This section searches 8 films that contain tin for an ionisation energy of 5.287 eV, within 0.100 eV. Calculations are done individually with CP2K, using PBE. Structures were taken from a prior relaxation with r2SCAN. Values of band gap for each candidate, from earlier calculations, are listed below.

```
candidate	crystal structure	film	band gap (eV)
SiSn(10-10)	wurtzite	7.3 Å, H-capped	1.09
YAuSn(110)	half-Heusler	4.7 Å	0.40
SnO2(0001)	P3_221	8.4 Å	1.91
Ge2SnTe2Se(11-20)	P3m1	8.4 Å	0.80
Si2Ge3Sn(100)	I-4m2	8.1 Å, H-capped	0.92
GeSnO4(001)	I4_1/a	10.7 Å	1.36
Si2GeSn(11-20)	P3m1	4.1 Å, H-capped	2.83
Si3Ge2Sn(11-20)	P3m1	4.0 Å, H-capped	2.06
```

Earlier results show that ionisation energies of films that contain tin mostly rise with their band gaps. The choice of candidates follows this.

The search starts with Si3Ge2Sn(11-20), which gives 5.008 eV. Since the value is below the target, Si2GeSn(11-20) is chosen next for its larger band gap of 2.83 eV. It yields 5.280 eV. With this result the target of 5.287 eV is met. This is the crystal sought.